The target is a minimum direct gap of 0.67 eV for MgCdCu4Si2Se8 (Pm), with a tolerance of 0.01 eV, and the setting to be varied is the biaxial strain in the (001) plane. The calculations are done with PBEsol in VASP 6.6.1. Runs can be carried out only at -2, -1, 0, +1 and +2 %, so the answer has to be found among these settings.

At 0 %, the first run gives a value of 0.59 eV. The value lies below the target. Since one run alone does not indicate the direction to take, a second calculation is done at +1 %, which gives 0.54 eV. The last two runs define a straight line that crosses the target at about −1.6 %. Of the available settings, −2 % is closest, and it yields 0.67 eV. This is within the tolerance, and the search ends here after three runs.

The following table gathers the runs described above and gives them in the order in which they were done.

```
strain (%)  minimum direct gap (eV)
0                              0.59
1                              0.54
−2                             0.67
```